Finding the share of Zn replaced by Mg that gives Zn5CdTe6 (Cm) the wanted density

Task: find the share of Zn replaced by Mg at which the density of Zn5CdTe6 (Cm) reaches 5.364 g/cm³, within 0.080 g/cm³. Each trial is a PBEsol calculation in VASP 6.6.1. Runs can only be set up at the following settings: 0, 20, 60, 80 and 100 %.

At 60 %, the first run gives 4.726 g/cm³.
Next, to find out which way to move from a value that is too low, we run at 0 %: 5.763 g/cm³.
A straight line through the last two runs reaches the target at about 23 %. The nearest available setting is 20 %, which gives 5.397 g/cm³.
This result lies within the tolerance, and the search ends here.